Using PBE in CP2K, we calculate the surface energy of 12 films with (110) faces that contain tungsten one at a time until we find one at 2.43 J/m², within 0.07 J/m².

Earlier calculations already give the mean nearest-neighbour distance for every candidate. These values are collected here.

```
candidate    crystal structure    film  mean nearest-neighbour distance (Å)
TiRu2W(110)             P4/mmm   6.3 Å                                 2.63
WO2(110)              P4_2/mnm   7.0 Å                                 1.95
WMoN(110)               I4_1md   7.5 Å                                 2.02
WSiGe(110)                I4mm   9.2 Å                                 2.56
W6C5(110)                 C2/m   8.7 Å                                 2.03
WGe2(110)               I4/mmm   7.0 Å                                 2.60
TaW3(110)                Fm-3m   4.5 Å                                 2.63
Ag4WO4(110)             I4/mmm   9.9 Å                                 2.09
TiRh2W(110)             P4/mmm   7.9 Å                                 2.59
NiW2(110)               I4/mmm   9.0 Å                                 2.59
W(110)                     bcc  11.3 Å                                 2.70
TiV2W(110)             Heusler   8.7 Å                                 2.57
```

A useful guide comes from earlier results for films with (110) faces that contain tungsten: where the mean nearest-neighbour distance is larger, the surface energy is mostly higher as well. We started with Ag4WO4(110), which gives 0.32 J/m². The target lies higher, so we went to a crystal with a larger mean nearest-neighbour distance: W(110), at 2.70 Å, which gives 3.36 J/m². The last two results define a straight line that reaches the target at a mean nearest-neighbour distance of about 2.51 Å. Among those left, WSiGe(110) is closest (2.56 Å), and its result is 1.92 J/m². A linear estimate from the two most recent results gives a mean nearest-neighbour distance of about 2.61 Å. The nearest remaining crystal is WGe2(110), with 2.60 Å, and it gives 1.59 J/m². Here the rule of thumb fails. WGe2(110) moves away from the target, so more than the mean nearest-neighbour distance matters. Since the value is too low, we picked TiRu2W(110), which has a larger mean nearest-neighbour distance of 2.63 Å. The result is 2.42 J/m². That matches the target of 2.43 J/m² within the tolerance, and the search ends after five runs.